# Finding the biaxial strain in the (001) plane that sets the density of Zn2SeS (P-4m2)

The density of Zn2SeS (P-4m2) should come to 4.71 g/cm³, give or take 0.01 g/cm³. We vary the biaxial strain in the (001) plane and compute the density with PBEsol in Quantum ESPRESSO 7.5. Calculations exist for 0, +1.5, +3 and +4.5 % and for no other settings.

At 0 %, the first run gives 4.85 g/cm³.

So far the result is too high. We know that stretching a crystal usually lowers its density. This points to +3 %, which gives 4.75 g/cm³.

A straight line through the last two points gives about +4.2 %. The nearest available setting is +4.5 %. It yields 4.71 g/cm³.

This lies within the tolerance of the target. The search took three runs.

The table below lists all runs in the order they were made.

```
strain (%),density (g/cm³)
0,4.85
3,4.75
4.5,4.71
```